A target density of states near the Fermi level among crystals of space group R-3m that contain fluorine

The task: find, among 9 crystals of space group R-3m that contain fluorine, a crystal whose density of states near the Fermi level is 0.17 states/eV per atom within 0.02 states/eV per atom. We run PBEsol in GPAW 26.7.0, one candidate at a time.

Here is the mean atomic mass of every candidate, which we know beforehand.

\begin{tabular}{lr}
\hline
candidate & mean atomic mass (u) \\
\hline
Fe2NF & 36.17 \\
TiOF & 27.62 \\
Ga2SbF & 70.05 \\
Ag4AsF & 87.57 \\
Cd2PF & 68.70 \\
Cd2NF & 64.46 \\
Mn2NF & 35.72 \\
Cu2PF & 44.27 \\
TlCuF4 & 57.32 \\
\hline
\end{tabular}

For crystals of space group R-3m that contain fluorine, earlier results point to a pattern: when the mean atomic mass is higher, the density of states near the Fermi level is mostly lower. We choose candidates with that in mind. The first candidate is Fe2NF, and its density of states near the Fermi level comes out as 0.63 states/eV per atom. Since that is too high, we choose Ga2SbF, with a higher mean atomic mass of 70.05 u, and obtain 0.20 states/eV per atom. Too high, which points to a higher mean atomic mass. Ag4AsF, at 87.57 u, gives 0.18 states/eV per atom. This is the crystal we were after, found after three runs.